## Pressure as a control parameter for the lattice parameter a of LiCuO2 (C2/m)

We want to find the pressure at which LiCuO2 (C2/m) has a lattice parameter a of 5.630 Å, to within 0.020 Å. The calculations are done with PBEsol in VASP 6.6.1. For this question, only the settings 0, 2.5, 5 and 10 GPa are open to us in the runs.

We start at 0 GPa and obtain 5.734 Å.

Known from physics: pressure usually shortens the lattice parameters. With the current value too high, the search moves to 2.5 GPa and obtains 5.630 Å.

Since this value is within the tolerance, we stop here, after two runs.